At what biaxial strain in the (001) plane does the density of TaNb2VN4 (Pmm2) reach 9.44 g/cm³, to within 0.02 g/cm³? We answer this with calculations using PBEsol in VASP 6.6.1. Runs are available at 0, +1, +2 and +3 % only, so the answer must be sought among these settings.

We begin at 0 % and obtain 9.71 g/cm³.

As the current value is too high and stretching a crystal usually lowers its density, the search moves to +2 %. This gives 9.43 g/cm³.

That result is close enough to the target of 9.44 g/cm³, and the search ends after two runs.

If we interpolate between the calculated points, exactly 9.44 g/cm³ corresponds to about +1.93 %.